## Density of Zr2WMo3N6 (P3m1) as a function of biaxial strain in the (11-20) plane

The target is a density of 9.42 g/cm³ for Zr2WMo3N6 (P3m1), with a tolerance of 0.02 g/cm³. The setting varied is biaxial strain in the (11-20) plane, and each point is calculated with r2SCAN in VASP 6.6.1. No settings other than -2, -1, 0, +1 and +2 % can be run.

The search begins at 0 %, with a result of 9.53 g/cm³. The value so far is too high. Since stretching a crystal usually lowers its density, the next run uses +2 %, which gives 9.29 g/cm³. A straight line through the last two runs reaches the target at about +0.9 %. The nearest available setting is +1 %, which gives 9.41 g/cm³. This is within the tolerance, so the search ends after three runs.